## Selecting from crystals that contain nitrogen by band gap

The question is which of 14 crystals that contain nitrogen comes within 0.10 eV of a band gap of 2.75 eV. Calculations with rVV10 in the unnamed code check one candidate at a time.

Each candidate already has a calculated formation energy. The values are these:

```
candidate          formation energy (eV/atom)
Al5InSbN5 (P3m1)                       −0.910
BSbN2 (C2/m)                            0.002
Ga2B2AsN3 (Pmm2)                        0.052
H2C8SNF3 (P-1)                         −0.387
ScAl2B3N6 (P-6m2)                      −0.156
B2SbN (P-3m1)                           0.551
AgC2N3 (Cmcm)                           0.320
AlB3P2N2 (Pmm2)                         0.040
In2NCl (P3m1)                          −0.191
BN (wurtzite)                          −1.211
AlBN2 (Pmma)                           −0.895
AlB2N3 (C2/m)                          −1.000
Al3BN4 (P-6m2)                         −0.716
RuBN2 (P-6m2)                           0.621
```

Among crystals that contain nitrogen, earlier results show that a higher formation energy mostly goes with a smaller band gap. This guides the choice.

We start with In2NCl. Its band gap comes out as 0.00 eV. Since the value is too low, we choose BN, whose formation energy is lower at −1.211 eV/atom. Its result is 5.43 eV. By a straight line through the last two results, the target lies near a formation energy of −0.708 eV/atom. Closest among those left is Al3BN4 with −0.716 eV/atom, and it gives 1.91 eV. A linear estimate points to a formation energy of roughly −0.834 eV/atom. The closest remaining candidate is AlBN2, with −0.895 eV/atom. It yields 2.25 eV. The last two results, joined by a straight line, call for a formation energy near −1.158 eV/atom. Among the candidates left, AlB2N3 at −1.000 eV/atom comes nearest and gives 2.75 eV. The value falls within the tolerance, which makes this the crystal the search looks for.